Suppose we need ZnS (zinc blende) with a maximum zone-centre phonon frequency without LO shift of 259.67 cm⁻¹, within 1.00 cm⁻¹. Which biaxial strain in the (001) plane achieves this? Calculations with PET-OMat-S in UPET will tell. Calculations are available only at the following settings: -3.6, -2.4, -1.2 and 0 %.

The first run, at -1.2 %, gives 267.18 cm⁻¹. So far the value is above the target. A second point at -2.4 % gives 274.22 cm⁻¹. From a linear estimate based on the last two results, the target lies near +0.1 %. At 0 %, the closest setting, the result is 259.51 cm⁻¹. Since this result is within the tolerance of the target, no further run is needed.